# Finding the biaxial strain in the (001) plane at which SnO2 (rutile) reaches a target bulk modulus

For SnO2 (rutile), the biaxial strain in the (001) plane is sought at which the bulk modulus equals 159.9 GPa to within 2.0 GPa. The runs use PBEsol in Quantum ESPRESSO. Calculations can be done at 0, +0.75, +1.5 and +2.25 % and at no other setting.

Starting at 0 %, the result is 192.2 GPa. A value that is too high at the outermost setting leaves a single direction open. The search therefore continues with +0.75 % and obtains 181.7 GPa. A linear estimate from the last two runs puts the target at about +2.31 %. The nearest available setting, +2.25 %, gives 160.0 GPa. With this value the target of 159.9 GPa is met, and no further run is needed.

The runs discussed so far appear in the table below, in chronological order.

```
strain (%)  bulk modulus (GPa)
0                        192.2
0.75                     181.7
2.25                     160.0
```